# Minimum direct gap of SiS2 (P2_1/c) as a function of pressure

At which pressure does the minimum direct gap of SiS2 (P2_1/c) reach 2.7 eV, within 0.1 eV? Calculations with MS1 in VASP answer this question. All calculations use structures relaxed beforehand with HSE06+D3. For this search, the permitted settings are 0, 2, 4 and 8 GPa and no others.

At 2 GPa, the first run gives 3.6 eV. With the value above the target and only one run so far, a second run at 0 GPa is needed. It yields 4.0 eV. The last two runs, joined by a straight line, point to about 6.5 GPa. Taking the nearest setting, 8 GPa, gives 2.7 eV. The target of 2.7 eV is met within the tolerance, and no further runs are needed.